### Target elastic constant C33 search across crystals of space group P-4m2 that contain nitrogen

Goal: find which of 12 crystals of space group P-4m2 that contain nitrogen has an elastic constant C33 of 167.3 GPa, within 9.0 GPa. We calculate the elastic constant C33 one candidate at a time with PET-OMat-S in UPET 0.3.1. Earlier calculations give the volume per atom for each candidate, listed in the table below.

| candidate | volume per atom (Å³) |
|---|---|
| Hf8N5 | 14.352 |
| RbAlCuN2 | 17.002 |
| GaInN2 | 13.813 |
| B2PN | 8.771 |
| V3Zn3Ga2N2 | 14.066 |
| In6Sb5N | 32.167 |
| GaAlN2 | 11.190 |
| RbGaCuN2 | 17.849 |
| RbInCuN2 | 20.273 |
| ScIn5N6 | 15.854 |
| CsVCuN2 | 17.452 |
| Zr8N5 | 15.018 |

Among crystals of space group P-4m2 that contain nitrogen, a larger volume per atom mostly goes with a lower elastic constant C33, according to earlier results. The search uses this to pick candidates.

Hf8N5 goes first, with an elastic constant C33 of 298.6 GPa.

Too high. We pick RbGaCuN2 with a larger volume per atom of 17.849 Å³ and obtain 80.6 GPa.

Linear estimate: a volume per atom of about 16.458 Å³. Nearest remaining candidate: RbAlCuN2 (17.002 Å³). Result: 87.9 GPa.

That is too low, so we move to a crystal with a smaller volume per atom: Zr8N5, at 15.018 Å³. It gives 247.5 GPa.

From the last two results, a straight line places the target at a volume per atom of about 16.015 Å³. ScIn5N6, with 15.854 Å³, lies closest and yields 162.8 GPa.

That matches 167.3 GPa, and the search ends with this crystal after five runs.